Task: among 9 crystals of space group I4_1/amd, find one whose band gap is 3.020 eV, within 0.100 eV. Candidates are computed one after another. We use PBE in Quantum ESPRESSO 7.5.

From earlier calculations we have the following mean nearest-neighbour distances.

| candidate | mean nearest-neighbour distance (Å) |
|---|---|
| NiCu | 2.514 |
| LaVO4 | 1.853 |
| ZrTiO4 | 1.863 |
| LiAlO2 | 1.916 |
| GeO2 | 1.889 |
| HfS2 | 2.529 |
| LiGaO2 | 1.989 |
| NbAl | 2.787 |
| LiInO2 | 2.189 |

For crystals of space group I4_1/amd, mean nearest-neighbour distances and band gaps mostly move in opposite directions in earlier results. So a larger mean nearest-neighbour distance points to a smaller band gap. The choice follows this rule. We start with LiAlO2. The result is 5.718 eV. This is too high. So a crystal with a larger mean nearest-neighbour distance comes next. That is NiCu, with a mean nearest-neighbour distance of 2.514 Å. It gives 0.000 eV. The linear estimate from the last two results is a mean nearest-neighbour distance of about 2.198 Å. The closest remaining candidate is LiInO2, with 2.189 Å. Its result is 1.830 eV. The last two results define a straight line. It reaches the target at a mean nearest-neighbour distance of roughly 1.978 Å. The nearest candidate left is LiGaO2, at 1.989 Å, which gives 3.107 eV. This crystal fits. The search is complete after four runs.